Sought here is the biaxial strain in the (001) plane that gives GaTlAsP (Pmm2) a volume per atom of 25.33 Å³ within 0.03 Å³. The values come from MACE-MPA-0 in MACE. Sampling is restricted to -1.5, -0.75, 0, +0.75 and +1.5 %, with nothing in between.

Starting at 0 % yields 25.65 Å³. Next is -0.75 %, chosen because stretching a crystal usually gives it more volume and the value so far is too high. It gives 25.50 Å³. From the last two results, a straight line suggests roughly -1.60 %. The nearest choice is -1.5 %, which gives 25.34 Å³. The target of 25.33 Å³ is met within the tolerance, and the search is complete after three runs.